# Finding a crystal with a wanted maximum zone-centre phonon frequency without LO shift among crystals that contain potassium

I searched 10 crystals that contain potassium for a maximum zone-centre phonon frequency without LO shift of 172.22 cm⁻¹, allowing 30.00 cm⁻¹. The calculations were made with PBEsol in VASP, one candidate after another. The mean atomic mass is already known for every candidate and is listed below:

```json
[
  {"candidate": "KIO3", "structure": "R3m", "mean atomic mass (u)": 43},
  {"candidate": "KBr", "structure": "P6_3/mmc", "mean atomic mass (u)": 60},
  {"candidate": "KSbO2", "structure": "R-3m", "mean atomic mass (u)": 48},
  {"candidate": "KNO2", "structure": "Imm2", "mean atomic mass (u)": 21},
  {"candidate": "KYSe2", "structure": "R-3m", "mean atomic mass (u)": 71},
  {"candidate": "KLiSe2", "structure": "P6_3/mmc", "mean atomic mass (u)": 51},
  {"candidate": "KAgO2", "structure": "P2_1/c", "mean atomic mass (u)": 45},
  {"candidate": "KTlBr2", "structure": "P-3m1", "mean atomic mass (u)": 101},
  {"candidate": "K3LiCr2O8", "structure": "P-3m1", "mean atomic mass (u)": 25},
  {"candidate": "K2TaNbO6", "structure": "P4mm", "mean atomic mass (u)": 45}
]
```

Among crystals that contain potassium, a higher mean atomic mass has mostly gone together with a lower maximum zone-centre phonon frequency without LO shift in earlier results, and this guided the search.

The first candidate was K2TaNbO6, for which the maximum zone-centre phonon frequency without LO shift came out as 868.23 cm⁻¹. This value is too high. A higher mean atomic mass was called for, so I chose KYSe2, at 71 u, which gave 210.98 cm⁻¹. To bring the value down, the next crystal needed a higher mean atomic mass. I took KTlBr2, with 101 u, and the result was 125.19 cm⁻¹. I regret that the search ended without finding a crystal that meets the requirement. By the rule that guided it and by the results obtained, the mean atomic mass of the wanted crystal should fall between 71 u and 101 u. No untried candidate lies in that interval. Of all the crystals computed, KYSe2 came closest, with 210.98 cm⁻¹.